Selection of a candidate from crystals of space group R3m on the basis of effective hole mass

We sought, among 11 crystals of space group R3m, a crystal with an effective hole mass of 0.26 mₑ, within 0.06 mₑ. The effective hole mass was calculated for one candidate at a time with PBEsol in GPAW 26.7.0. The crystal structures had previously been relaxed with PBE.

Earlier calculations provide the band gap for every candidate. These values are collected in the following table.

```json
[
  {"candidate": "CsLiNb2O6", "band gap (eV)": 2.92},
  {"candidate": "VCu3Se3S", "band gap (eV)": 0.76},
  {"candidate": "GaBP2", "band gap (eV)": 0.39},
  {"candidate": "Pb2SeS", "band gap (eV)": 0.73},
  {"candidate": "Ga2AsP", "band gap (eV)": 0.72},
  {"candidate": "BaSnO2", "band gap (eV)": 1.74},
  {"candidate": "ScAlO3", "band gap (eV)": 3.92},
  {"candidate": "GaBSbAs", "band gap (eV)": 0.63},
  {"candidate": "Mg2HfTiO6", "band gap (eV)": 2.03},
  {"candidate": "VCu3SeS3", "band gap (eV)": 0.88},
  {"candidate": "MgPbSeS", "band gap (eV)": 0.71}
]
```

The choice of the next candidate draws on earlier results for crystals of space group R3m, in which a larger band gap was mostly accompanied by a larger effective hole mass. The first candidate is BaSnO2, for which the effective hole mass comes out at 1.11 mₑ. The value lies above the target. The next candidate, GaBP2, has a smaller band gap of 0.39 eV and yields 0.26 mₑ. This is the crystal sought, identified after two runs.